# Finding the strain along [0001] under uniaxial stress that gives Zr3AlMo2N6 (P3m1) a target transverse strain

Using PET-OMAD-S in UPET 0.3.1, the strain along [0001] under uniaxial stress was adjusted from run to run to bring the transverse strain of Zr3AlMo2N6 (P3m1) to −0.786 %, within 0.100 %. The available settings are limited to -3, -1.5, +1.5 and +3 %.

Run 1 is at +1.5 % and gives −0.449 %. The current value is too high, and a crystal that is stretched in one direction usually shrinks across it. The search therefore continued with +3 %, which produced −0.804 %. The value is accepted, being within the tolerance, and the search ends.